This entry finds the biaxial strain in the (0001) plane at which the mean nearest-neighbour distance of BaCd2SeC (P3m1) reaches 2.607 Å, within 0.001 Å. Calculations with PBE in Quantum ESPRESSO supply each value. Only the settings -1, 0, +1 and +2 % are available for this search.

A first run at 0 % returns 2.600 Å. The value so far is too low. Since stretching a crystal usually moves its atoms apart, the search moves to +1 %, which gives 2.607 Å. This result is close enough to 2.607 Å, and the search ends after two runs.